## The pressure at which MoH3F3 (R3m) attains a chosen minimum direct gap

We ask at which pressure the minimum direct gap of MoH3F3 (R3m) reaches 2.860 eV, within 0.006 eV, and answer this with LDA calculations in SIESTA 5.4.2. The geometries used throughout were relaxed beforehand with HSE06+D3, a different method from the one used for the properties. Runs are available at 0, 4, 8 and 12 GPa and at no other settings.

At 0 GPa, the starting point, the result is 2.773 eV. Because the first run was already at a limit of the range and came out too low, the remaining choices all fall on one side. 4 GPa was next in line and produced 2.825 eV.

A straight line through the last two runs reaches the target at about 6.7 GPa. The nearest available setting is 8 GPa, which gives 2.861 eV. This is close enough to 2.860 eV to satisfy the tolerance, and the search stops at this point.